## Setting the density of Hg2SeS (P3m1) by adjusting the biaxial strain in the (0001) plane

This page records a search for the biaxial strain in the (0001) plane at which the density of Hg2SeS (P3m1) comes to 7.797 g/cm³, with a tolerance of 0.020 g/cm³. All runs use Stillinger-Weber in LAMMPS 22 Jul 2025. We can run calculations at -2.4, -1.2, 0, +1.2 and +2.4 % and at no other settings.

Starting at 0 %, the result is 8.004 g/cm³. As stretching a crystal usually lowers its density, and the result so far is too high, +1.2 % is tried next. It yields 7.899 g/cm³. Drawing a straight line through the last two results puts the target at roughly +2.4 %. We therefore run at +2.4 %, the closest setting available, and get 7.800 g/cm³. This meets the target of 7.797 g/cm³ within the tolerance, so no further runs are needed.